The goal is a change in volume per atom of -4.716 % for CaLiAlAg (F-43m), give or take 0.500 %. The question is what pressure gets there. We use PBE calculations in SIESTA 5.4.2 to find out. Runs were possible at a fixed set of settings only. These were 2.5, 5, 7.5 and 10 GPa.

At 7.5 GPa, the calculation gives -12.329 %. This falls short of the target. A single run cannot show the trend, so we test 2.5 GPa. It gives -5.017 %. This is close enough to the target of -4.716 %. The search stops after two runs.